**Searching crystals of space group P4/mmm for a chosen density**

To find which of 9 crystals of space group P4/mmm reached a density of 3.895 g/cm³, within 0.200 g/cm³, candidates were calculated singly with MACE-MPA-0 in MACE.

Each candidate's mean atomic mass was already available and is listed below.

| candidate | mean atomic mass (u) |
|---|---|
| Fe6CoNi5 | 57.3 |
| AlPb2SbO6 | 65.9 |
| Nd2VZnO6 | 50.1 |
| Na4OsSN2 | 42.8 |
| SrCo2AsP | 62.3 |
| AlInNi2 | 64.8 |
| Ba2CdHgO4 | 81.5 |
| Y2Sc2O | 56.7 |
| Li5MoAs2N | 32.7 |

Among crystals of space group P4/mmm, a higher mean atomic mass had mostly gone together with a higher density in earlier results. The search made use of this.

The calculation for Y2Sc2O, the first candidate, gave 4.304 g/cm³.

Since the value was above the target, Na4OsSN2 was tried next, with a lower mean atomic mass of 42.8 u. The result was 4.136 g/cm³.

Too high, and the search moved to a lower mean atomic mass, choosing Li5MoAs2N (32.7 u), which gave 3.906 g/cm³.

This crystal met the target, and the search ended there.